The task is to find, among 12 crystals of space group I4/mmm that contain indium, one with a volume per atom of 27.108 Å³ ± 0.600 Å³. The candidates are calculated one after another with PBE in VASP. The following table gives the known mean atomic mass of every candidate.

| candidate | mean atomic mass (u) |
|---|---|
| In | 115 |
| Li2InPb | 84 |
| InAg3 | 110 |
| SrMnIn2 | 93 |
| In2TeO2 | 78 |
| InCuSn | 99 |
| Y2ScInN4 | 49 |
| Sc4InN5 | 36 |
| Al2InN3 | 35 |
| YSc2In2N5 | 48 |
| Ho4Mn4In7 | 112 |
| Y2Sc2InN5 | 45 |

Among crystals of space group I4/mmm that contain indium, earlier results show a common trend: the higher the mean atomic mass, the larger the volume per atom, in most cases. This trend directs the search.

1. The first candidate is InAg3. Its volume per atom comes out as 18.993 Å³.
2. The result is below the target. The next candidate should have a higher mean atomic mass, and In (mean atomic mass 115 u) gives 27.495 Å³.

This matches the target of 27.108 Å³ within the tolerance. The crystal sought has been found.